Finding the biaxial strain in the (100) plane that gives Li4TaAlO6 (Amm2) a chosen mean nearest-neighbour distance

Let us ask at what biaxial strain in the (100) plane the mean nearest-neighbour distance of Li4TaAlO6 (Amm2) equals 1.886 Å, allowing a tolerance of 0.002 Å. The answer comes from calculations with PBEsol, made in VASP 6.6.1. For this question the available settings are -3, -1.5, 0, +1.5 and +3 %, and the answer must be drawn from among them.

A first calculation at -3 % yields 1.851 Å. The value so far is too low. Since stretching a crystal usually moves its atoms apart, the next setting lies on the side that corrects this, and it is 0 %. It gives 1.871 Å. Continuing in the same direction to +1.5 %, since the last step fell short, we find 1.878 Å. Drawing a straight line through the last two results, we expect the target at about +3.2 %. The closest setting we can use is +3 %. It gives 1.886 Å. That is within the tolerance, and the search stops here.